A survey of crystals that contain phosphorus for a prescribed band gap

To find a crystal with a band gap of 0.178 eV, within 0.030 eV, among 9 crystals that contain phosphorus, the candidates are calculated successively with LDA in GPAW. The structures used here are those obtained from a previous relaxation with PBE.

The table below gives the mean atomic mass of every candidate, which is known in advance.

\begin{tabular}{lr}
\hline
candidate & mean atomic mass (u) \\
\hline
AgP3 (Cu3Au type) & 50.20 \\
Al3Ga2As2P3 (Cm) & 46.32 \\
CoW4P (P4/mcc) & 137.54 \\
Ga2In2AsP3 (R3m) & 67.12 \\
FePCl (Pmn2\_1) & 40.76 \\
Au2PbP2 (Cmcm) & 132.62 \\
ZnNiPCl (I-4m2) & 47.62 \\
Al2In2As3P (Pmm2) & 67.42 \\
Ga6P5N (C222) & 48.93 \\
\hline
\end{tabular}

Among crystals that contain phosphorus, a higher mean atomic mass has in earlier results mostly gone together with a smaller band gap. The search draws on this tendency.

The first candidate is FePCl, for which the band gap comes out as 0.535 eV. To lower the result, the search moves to a higher mean atomic mass, selecting Al2In2As3P (67.42 u). The value obtained is 0.482 eV. Being too high, this value points to a crystal with a higher mean atomic mass. Au2PbP2, with 132.62 u, is calculated next and gives 0.000 eV. On the basis of the results obtained so far and the criterion that guided the search, the desired crystal would be expected to have a mean atomic mass between 67.42 u and 132.62 u. None of the remaining candidates falls within this interval, and the search therefore ends without a match. The closest result was that of Au2PbP2, at 0.000 eV.